The following question is considered: at which share of K replaced by W is a lattice parameter a of 5.29 Å obtained for K (bcc), within 0.10 Å? It is answered by calculations with PBE in VASP. The settings open to calculation are restricted to 0, 25, 50, 75 and 100 %.

The first run, at 50 %, gives 3.71 Å. Because the value is too low and the direction of the required change is not yet known, a second calculation is performed at 0 %. The result is 5.28 Å. This value lies within the tolerance of the target, so the search is concluded after two runs.